Using SIESTA with PBE, we searched for the biaxial strain in the (0001) plane that brought the minimum direct gap of LuYAl2O6 (P-3m1) to 3.822 eV, within a tolerance of 0.008 eV. Only the settings -1, 0, +1 and +2 % were available for the calculations.

The starting point was 0 %, with a result of 3.883 eV. With the value above the target and only one run available, the direction was unknown. A second run at +2 % gave 3.772 eV.

A linear estimate from the last two runs placed the target near +1.1 %. The run at +1 %, the closest available setting, yielded 3.827 eV. With this value within the tolerance, the search ended.

The runs were performed in the sequence given in the following table.

| strain (%) | minimum direct gap (eV) |
|---|---|
| 0 | 3.883 |
| 2 | 3.772 |
| 1 | 3.827 |